# The biaxial strain in the (100) plane at which FeSeS (Pmn2_1) reaches a target minimum optical phonon frequency

We want to find the biaxial strain in the (100) plane at which the minimum optical phonon frequency of FeSeS (Pmn2_1) reaches 170 cm⁻¹, within 1 cm⁻¹. We answer this with calculations using PBEsol in VASP. The runs are limited to -2.4, -1.2, 0, +1.2 and +2.4 %.

The first run is at 0 %. It gives 164 cm⁻¹.

This is too low. One run does not show which way to go. So we make a second run at -2.4 %. It gives 170 cm⁻¹. So the target of 170 cm⁻¹ is met within the tolerance. It took two runs.